What pressure puts the volume per atom of TaC (rock salt) at 10.811 Å³? Within 0.010 Å³ is good enough. We try settings one by one with PBEsol in VASP. Runs are possible at 0, 2.5, 5, 7.5 and 10 GPa. That's the full list.

First run: 10 GPa. Result: 10.671 Å³. The last value was too low. We know pressure lowers the volume per atom. That tells us the side to search. 7.5 GPa is next, and it gives 10.741 Å³. Draw a straight line through the last two runs. It hits the target at about 5.0 GPa. The nearest setting we can use is 5 GPa. There we get 10.814 Å³. That is inside the tolerance. We end the search after three runs.

Let's put all the runs in one table, first to last.

```json
[
  {"pressure (GPa)": 10, "volume per atom (Å³)": 10.671},
  {"pressure (GPa)": 7.5, "volume per atom (Å³)": 10.741},
  {"pressure (GPa)": 5, "volume per atom (Å³)": 10.814}
]
```